We want to find the share of Na replaced by Ag at which the mean nearest-neighbour distance of Na3CuI4 (P-43m) comes to 2.78 Å, to within 0.01 Å, and use PET-MAD-S 1.6 calculations in UPET for this purpose. It is worth keeping in mind that the runs are limited to a fixed set of settings, namely 0, 33.3, 66.7 and 100 %.

We start at 66.7 % and obtain 2.73 Å. We are below the target, and with only one run the way forward is not clear. At 33.3 % the value is 2.76 Å.

A straight line through the last two runs reaches the target at about 11 %. The nearest setting available is 0 %, which gives 2.78 Å. This agrees with the target within the tolerance, which concludes the search.